Calculations with PBEsol in GPAW 26.7.0 were used to find the thickness of a film with (11-20) faces at which the band gap of AlInSbAs (P3m1) came to 0.8 eV, to within 0.1 eV. The crystal structures had been relaxed with HSE06 before these calculations. Runs were available for 4.3, 8.6, 13 and 17.3 Å, and only for these.

A first run was made at 8.6 Å. It gave 1.2 eV. The first value exceeded the target, and a second run at 4.3 Å was needed to find the direction. It gave 1.7 eV.

The last step went the wrong way, so 13 Å, on the other side, was run next. It gave 0.8 eV. Since this met the target within the tolerance, the search was complete after three runs.